**Identifying a crystal with the required band gap from among single layers that contain bromine**

We require a crystal, from 9 single layers that contain bromine, whose band gap is 2.19 eV (tolerance 0.09 eV). Each candidate is calculated in turn with GPAW at the PBE level. The table below lists the mean nearest-neighbour distance of every candidate, as obtained in earlier calculations.

| candidate | mean nearest-neighbour distance (Å) |
|---|---|
| Pb3Br4Cl2 | 2.9952 |
| ZnSnBr6 | 2.6511 |
| HgSnBr6 | 2.6857 |
| VCrBr6 | 2.5257 |
| NbBrN | 2.2881 |
| BiSbI5Br | 2.9936 |
| MgHgBr4 | 2.7437 |
| Ga2PBr | 2.4884 |
| CdSnBr6 | 2.6791 |

Among single layers that contain bromine, a larger mean nearest-neighbour distance has generally gone with a larger band gap in earlier results, and the search is steered accordingly.

First candidate: VCrBr6, giving a band gap of 0.00 eV.

Next comes BiSbI5Br, chosen for its larger mean nearest-neighbour distance of 2.9936 Å because the last result was too low, and it yields 2.33 eV.

Being too high, this points towards a smaller mean nearest-neighbour distance. The candidate HgSnBr6, with a mean nearest-neighbour distance of 2.6857 Å, gives 1.89 eV.

The value falls short of the target. We therefore moved to MgHgBr4, whose mean nearest-neighbour distance is larger at 2.7437 Å, and obtained 2.18 eV.

The result lies within tolerance of the target of 2.19 eV, so the search closes with this crystal.